We look for the strain along [11-20] under uniaxial stress at which the transverse strain of CaGa2As2 (R-3m) reaches 0.449 %, within 0.050 %, using PET-OMAD-S in UPET. The available settings are -2, -1, +1 and +2 %, and runs are limited to these.

Starting at +1 %, the calculation yields -0.241 %.

The value so far is too low. Since a crystal that is stretched in one direction usually shrinks across it, the next run uses -1 %, which gives 0.239 %.

Next, a linear estimate: about -1.9 %. The nearest available setting is -2 %, and it gives 0.480 %.

This lies within the tolerance of the target, so the search ends after three runs.